We want to find the strain along [111] under uniaxial stress at which BaZrO3 (cubic perovskite) has a transverse strain of -0.366 %, to within 0.070 %, using LDA calculations in Quantum ESPRESSO 7.5. Calculations are available only at the following settings: -2.4, -1.2, +1.2 and +2.4 %.

Starting at -1.2 %, the result is 0.343 %. The value so far is too high. Since a crystal that is stretched in one direction usually shrinks across it, the next setting to try is +1.2 %, which gives -0.337 %. This is close enough to -0.366 % to end the search, which took two runs in total.